Question: at which biaxial strain in the (0001) plane does the volume per atom of Al2O3 (R-3c) reach 8.815 Å³, within 0.010 Å³? Answered by calculations with PBE in VASP. Settings that can be run are limited to -1, -0.5, 0, +0.5 and +1 %.

Run 1, at 0 %, gives 8.755 Å³. So far the value is too low. The next run uses +0.5 %, chosen because stretching a crystal usually gives it more volume. It gives 8.822 Å³. The target was 8.815 Å³, and this result is within tolerance. Done. Exactly 8.815 Å³ would lie at about +0.448 %, interpolated from the runs.